### Finding the pressure at which Ti2SiSnO8 (Pmmm) reaches a set density

At which pressure does the density of Ti2SiSnO8 (Pmmm) come to 4.97 g/cm³? The tolerance is 0.02 g/cm³. Runs are done with r2SCAN in VASP. Calculations can be done for 0, 4, 8 and 16 GPa and for no other settings.

Starting point: 4 GPa. Result: 5.07 g/cm³. Pressure raises the density. The value so far is too high. So 0 GPa is tried next. It gives 4.98 g/cm³. This lies within the tolerance. The search ends.